## Matching a wanted band gap within crystals that contain zirconium

The search covers 11 crystals that contain zirconium. Target: a band gap of 2.11 eV, within 0.10 eV. Each candidate is calculated in turn, with PBEsol in CP2K 2026.2. The structures were relaxed beforehand with r2SCAN.

The mean atomic mass of all candidates is already at hand:

```
candidate   structure  mean atomic mass (u)
Ba2ZrNbO6      P4/mmm                 55.48
Zr3Hf5N8         P2/m                 79.89
Zr2HfN3          Immm                 67.16
KScZr2O6         Amm2                 36.25
Y4Zr3HfO14       R-3m                 46.90
ZrHfSnSe6        P3m1                 95.81
ZrRuSi           Pnma                 73.46
ZrHfGeO6         P3m1                 48.70
BaZr2PbO6      P4/mmm                 62.30
BaCaZr2O6        Amm2                 45.59
ZrS2             Pnma                 51.78
```

Among crystals that contain zirconium, a higher mean atomic mass mostly goes with a smaller band gap. Earlier results show this. The choice of candidate follows it.

First up: Zr2HfN3, with a calculated band gap of 0.00 eV.

The result falls short of the target. So the search moves to a lower mean atomic mass, picking BaCaZr2O6 (45.59 u). The result is 3.38 eV.

A straight line through the last two results points to a mean atomic mass of roughly 53.69 u. Among those left, Ba2ZrNbO6 is nearest with 55.48 u. Its result is 0.00 eV.

Linear estimate for the mean atomic mass: about 49.31 u. Nearest remaining candidate: ZrHfGeO6, at 48.70 u. Result: 2.18 eV.

This crystal meets the target of 2.11 eV. The search stops.